### Search over pressure for a target density in La2LuYO6 (P3m1)

We search for the pressure at which the density of La2LuYO6 (P3m1) reaches 7.5 g/cm³ within 0.1 g/cm³, computing each run with MACE-MPA-0 in MACE 0.3.16. The setup permits runs at 0, 1.5, 3 and 6 GPa. No intermediate or further settings enter the calculation.

At 0 GPa, the first calculation yields 7.1 g/cm³. The current value is too low. Since pressure raises the density, the search moves to 1.5 GPa, which gives 7.2 g/cm³. A straight line through the two latest runs points to about 6.0 GPa. The closest available setting, 6 GPa, returns 7.5 g/cm³. The result meets the target of 7.5 g/cm³ within the tolerance, so the search stops here.